# Selecting from crystals that contain boron a crystal with a wanted Young's modulus

Among 15 crystals that contain boron, we seek a Young's modulus of 120.0 GPa, within 20.0 GPa. Each trial is one PET-OMAD-S calculation in UPET. From earlier calculations, the candidates have the following values of formation energy.

```
candidate	formation energy (eV/atom)
AlB2N3 (Cmc2_1)	-1.26
Al8InBSb4As6 (Pm)	-0.14
GaIn4BP6 (Cm)	-0.11
GaB5As3N3 (Cm)	-0.10
GaBAs2 (R3m)	0.04
Ti2AlB6 (R-3m)	-0.75
AlB5Sb3N3 (Pm)	0.16
Lu2ZrB6 (R-3m)	-0.78
Mg2HfB6 (R-3m)	-0.40
In2BAsP2 (Imm2)	-0.07
Nb2BAs (P6_3/mmc)	-0.74
Sc6InSnB2 (Fm-3m)	-0.54
SrHfB4C4 (P4/m)	-0.24
B5As2P3 (R3m)	-0.25
AlBN2 (R3m)	-1.06
```

Earlier results for crystals that contain boron show formation energy and Young's modulus mostly moving in opposite directions: a higher formation energy, a lower Young's modulus. The next candidate is chosen accordingly.

The first candidate is Mg2HfB6, with a Young's modulus of 364.7 GPa. Too high, so the next pick has a higher formation energy: AlB5Sb3N3, 0.16 eV/atom, giving 80.3 GPa. A straight line through the last two results puts the target at a formation energy of about 0.08 eV/atom. Of the crystals left, GaBAs2 comes nearest (0.04 eV/atom), and it gives 133.3 GPa. Its value matches 120.0 GPa within the tolerance, so this is the crystal looked for.